**Screening crystals that contain zinc for a given effective electron mass**

An effective electron mass of 0.116 mₑ, within 0.020 mₑ, is the target. The 13 candidates are crystals that contain zinc, and each is calculated individually with PBE in VASP 6.6.1.

The band gap of each candidate is known from earlier calculations. The following table lists these values.

```
candidate	band gap (eV)
ZnAl2Ga2CdO8 (C2/m)	1.636
MgZnSeS (Pmm2)	1.971
ZnBe2CdTeSe3 (Pmm2)	0.965
ZnBeSe2 (I-42d)	2.409
CaMgZnN2 (P2/c)	1.274
K2ZrZnO4 (F-43m)	1.819
ZnTe (P6_3mc)	1.071
Zn4TeSe2S (Pm)	0.634
Mg2Zn2Te3Se (R3m)	1.222
Zn4PbS5 (I-4m2)	1.294
Mg2Zn3Se2S3 (R3m)	1.520
Zn3CdTeSe2S (Cmm2)	0.789
Zn6Be4Te6SeS3 (Pm)	0.524
```

Among crystals that contain zinc, a larger band gap mostly goes with a larger effective electron mass, as earlier results show. The search uses this to choose the next candidate.

ZnBeSe2 is calculated first. The result is 0.173 mₑ. Since the result lies above the target, a crystal with a smaller band gap is taken next: K2ZrZnO4, at 1.819 eV, which gives 0.513 mₑ. The result for K2ZrZnO4 runs against the expected trend. Thus the band gap is not the only factor. Since the result is too high, Zn4TeSe2S is chosen next for its smaller band gap of 0.634 eV. It yields 0.106 mₑ. The target was 0.116 mₑ, and this result lies within the tolerance. This crystal is therefore the one that was sought.